Problem: at which share of Li replaced by Na does the lattice parameter c of LiCuO (I4/mmm) reach 4.5911 Å, within 0.0300 Å? We answer this with calculations using r2SCAN in the unnamed plane-wave code. The calculations are limited to the settings 0, 25, 50, 75 and 100 %.

Start with a run at 0 %. This gives 3.8234 Å. A first result below the target at the outermost setting leaves only one direction open. The search therefore turns to 25 % and finds 4.2283 Å.

We draw a straight line through the last two results. It meets the target near 47 %. We run at 50 %, the closest setting, and get 4.4580 Å. From the last two points, a straight line predicts the target at roughly 64 %. We choose 75 %, which is closest. The result is 4.5939 Å. The result agrees with the target 4.5911 Å within the tolerance. We stop after four runs.